I looked for a crystal among 13 crystals of two elements with a bulk modulus of 273.29 GPa within 7.00 GPa, calculating one candidate at a time with PET-OMat-S in UPET 0.3.1.

Previous calculations provide the volume per atom for all candidates, as follows:

```json
[
  {"candidate": "TlBr", "structure": "rock salt", "volume per atom (Å³)": 38.823},
  {"candidate": "ScN", "structure": "zinc blende", "volume per atom (Å³)": 14.668},
  {"candidate": "InTe", "structure": "CsCl type", "volume per atom (Å³)": 28.921},
  {"candidate": "Mg3Hg", "structure": "Cu3Au type", "volume per atom (Å³)": 21.386},
  {"candidate": "AgPt", "structure": "R-3m", "volume per atom (Å³)": 16.393},
  {"candidate": "Mg2Ge", "structure": "antifluorite", "volume per atom (Å³)": 21.956},
  {"candidate": "AgPt", "structure": "NiAs type", "volume per atom (Å³)": 16.413},
  {"candidate": "Al3Mo5", "structure": "I4/mcm", "volume per atom (Å³)": 15.422},
  {"candidate": "NaCl", "structure": "rock salt", "volume per atom (Å³)": 23.085},
  {"candidate": "FeSn", "structure": "CsCl type", "volume per atom (Å³)": 15.434},
  {"candidate": "Ag3W5", "structure": "C2/m", "volume per atom (Å³)": 16.585},
  {"candidate": "AgMo3", "structure": "Pm-3n", "volume per atom (Å³)": 16.024},
  {"candidate": "VC", "structure": "rock salt", "volume per atom (Å³)": 9.006}
]
```

In earlier results for crystals of two elements, the bulk modulus was mostly lower where the volume per atom was larger. I took this as the guide for the search.

I started with Ag3W5. Its bulk modulus comes out as 204.97 GPa. The result is below the target, so I took VC, with a smaller volume per atom of 9.006 Å³. It gives 274.46 GPa. So this crystal is the one that was wanted, and no further candidates need to be checked.